Here we search for one setting. What biaxial strain in the (001) plane brings the density of IrRu3O8 (C2/m) to 8.15 g/cm³? We accept any result within 0.01 g/cm³. The runs use VASP 6.6.1 with r2SCAN. Our choice is limited to -1.5, -0.75, 0, +0.75 and +1.5 %. Any other setting is outside what we can compute.

We begin with a run at 0 %. It returns 8.21 g/cm³. We are too high at the moment. Recall that stretching a crystal usually lowers its density. This points us to +1.5 %, which gives 8.15 g/cm³. The result lies within the tolerance. The search is over after two runs.